**Finding the right Debye temperature among crystals of space group R3m**

Task: among 11 crystals of space group R3m, find one with a Debye temperature of 521.8 K to within 10.0 K. Candidates are calculated one after another with PET-MAD-S 1.6 in UPET 0.3.1. Below is the volume per atom per candidate, as found in earlier calculations.

| candidate | volume per atom (Å³) |
|---|---|
| VAlGe2 | 18.776 |
| Hg5Te3Se2 | 33.232 |
| Zr2HfNb2N5 | 11.549 |
| AlGaIn2Sb4 | 32.071 |
| Ge9Sn | 24.237 |
| SiGeSn2 | 28.179 |
| In5SbAs3P | 29.067 |
| Si9C | 18.131 |
| Al4Ga4Sb7As | 28.357 |
| ZnSnBi2 | 34.607 |
| Ga4SbAs4N | 21.747 |

In earlier results for crystals of space group R3m, those with a larger volume per atom mostly showed a lower Debye temperature. So we lean on the volume per atom when choosing.

1. Run 1 is SiGeSn2, and the Debye temperature comes out as 235.8 K.
2. Below target. Next is Zr2HfNb2N5, with a smaller volume per atom (11.549 Å³). Result: 527.8 K.

This is the crystal we were looking for, found after two runs.